Determination of the pressure at which GaN (wurtzite) attains a specified density

Calculations with PBEsol in CP2K are used to establish the pressure that gives GaN (wurtzite) a density of 6.27 g/cm³, to within 0.02 g/cm³. Calculations are available only at the settings 0, 3, 6, 9 and 12 GPa.

Starting at 0 GPa, the calculation yields 6.01 g/cm³. A value that is too low has been obtained up to this point. Given that pressure raises the density, the next run is made at 3 GPa. The result is 6.10 g/cm³. On a straight line through the last two results the target lies near 8.7 GPa. This is approximated by 9 GPa, which gives 6.28 g/cm³. The target of 6.27 g/cm³ is thus reached at 9 GPa, with 6.28 g/cm³.